### How the strain normal to the plane of Si2Ge4SnPb (I-4) depends on biaxial strain in the (001) plane

I ran PBE in GPAW to find the biaxial strain in the (001) plane at which Si2Ge4SnPb (I-4) reaches a strain normal to the plane of 1.26 %. The tolerance was 0.20 %. Any run would have to use one of -2, -1, +1 and +2 %.

At +2 %, the first result is -1.66 %.

The current value is too low. The relevant fact here is that a crystal that is stretched in a plane usually gets thinner across it. Following it, the next setting is -1 %. That run gives 0.87 %.

Still short of the target, though in the right direction. At -2 % the result is 1.67 %.

I ran out of settings to try. The target of 1.26 % is bracketed by -2 % and -1 %, which sit next to each other. Neither result is close enough. The best available is -1 %, at 0.87 %. Drawing a straight line between the two results, the target would fall at about -1.5 %.